Using r2SCAN+D3(BJ)-ATM in the unnamed plane-wave code, we searched for the biaxial strain in the (0001) plane at which the band gap of MoS2 (P6_3/mmc) equalled 0.700 eV within 0.030 eV. Calculations were limited to the settings 0, +0.75, +1.5 and +2.25 %.

Starting at 0 %, we found 1.057 eV. With the first run at the end of the available range and its result too high, every remaining candidate lay on one side. We took +1.5 % next and obtained 0.765 eV. That step moved in the right direction but fell short, so we went on to +2.25 % and obtained 0.621 eV. Between +1.5 % and +2.25 % there were no further settings to try. The target, 0.700 eV, lay between their results, and both missed it by more than the tolerance. The closest result was 0.765 eV, from +1.5 %. A linear interpolation reached the target at about +1.84 %.